At what biaxial strain in the (001) plane does the density of NbVO5 (Cm) equal 4.152 g/cm³ to within 0.005 g/cm³? This is determined by PBEsol calculations in VASP. Runs can be performed at -3.6, -2.4, -1.2 and 0 %, and at no other setting.

Starting at -2.4 %, the result is 4.187 g/cm³. Present result: too high. Relevant relation: stretching a crystal usually lowers its density. Next setting: 0 %. Result at 0 %: 4.104 g/cm³. A straight line through the last two runs reaches the target at about -1.4 %. The nearest available setting is -1.2 %, which gives 4.153 g/cm³. The result lies within the tolerance, so the search ends here.